At what biaxial strain in the (010) plane is the in-plane stress of TiAlCoMo (Pmmm) equal to -9.40 GPa, within 0.90 GPa? We settle this with PBE calculations in GPAW. Only the settings -3, -1.5, +1.5 and +3 % can actually be computed here.

At +3 %, the first result is 7.43 GPa.

The current value is too high. From physics, more stretching needs more tensile stress, so the search moves on to -1.5 %. The result is -4.64 GPa.

Going by a straight line through the two latest runs, the target sits at about -3.3 %. We run at -3 % and obtain -9.74 GPa.

This lands close enough to -9.40 GPa, and we stop.